### Finding the pressure that gives Cd2GeSnO6 (R3) a chosen lattice parameter a

Our task is to find the pressure at which Cd2GeSnO6 (R3) has a lattice parameter a of 5.376 Å, within 0.005 Å. Calculations with PBE, run in GPAW 26.7.0, will answer it. We can carry out runs at 0, 4, 8, 12 and 16 GPa and at no other settings.

We begin at 16 GPa and obtain 5.362 Å. So far the value is too low. Physics gives a clear hint here: pressure usually shortens the lattice parameters. Following that hint, we move to 8 GPa and obtain 5.413 Å. The last two points, joined by a straight line, reach the target at about 13.8 GPa. At 12 GPa, the nearest setting, the result is 5.387 Å. Here the search cannot succeed. The target of 5.376 Å falls between the results for the adjacent settings 12 GPa and 16 GPa, and neither is within the tolerance. The nearer result belongs to 12 GPa and is 5.387 Å. A straight-line estimate puts the target at about 13.8 GPa.

All of these runs are gathered in the table that follows, listed in the order in which they were done.

```
pressure (GPa)	a (Å)
16	5.362
8	5.413
12	5.387
```